Which of 13 crystals that contain bismuth has a density of 5.990 g/cm³, within 0.300 g/cm³? We calculate the density one candidate at a time with r2SCAN in GPAW.

The table below gives the known mean atomic mass of each candidate.

```
candidate,mean atomic mass (u)
Si3Bi5 (Pm-3m),141.1
LiBiS2 (P4/mmm),70.0
TlPd6BBi (P-6),118.1
InCuPdBi (P3m1),123.4
Mg3Cu3Bi4 (P-43m),109.9
BiF3 (ReO3 type),66.5
SrAgBi (P6_3/mmc),134.8
Ta2Fe2BiSb (P-4m2),134.1
Cd4Bi6ICl (C2),155.5
Bi2Te3 (R-3m),160.2
YBi (CsCl type),148.9
AlGaBiAs (Pmm2),95.2
GeBi2S4 (I-4m2),88.4
```

Among crystals that contain bismuth, a higher mean atomic mass has mostly gone with a higher density in earlier results, which helped direct the search. The search starts with Cd4Bi6ICl, for which the density is 7.204 g/cm³. To bring the result down, we choose a crystal with a lower mean atomic mass, Si3Bi5 at 141.1 u, which gives 8.433 g/cm³. The result for Si3Bi5 runs against the rule of thumb and away from the target, indicating that the mean atomic mass does not fully determine it. The search proceeds. To bring the result down, we choose a crystal with a lower mean atomic mass, Mg3Cu3Bi4 at 109.9 u, which gives 6.877 g/cm³. From the last two results, a linear estimate suggests a mean atomic mass of about 92.1 u. Among the remaining crystals, AlGaBiAs (95.2 u) lies nearest and gives 5.812 g/cm³. This crystal therefore meets the target of 5.990 g/cm³, which completes the search after four runs.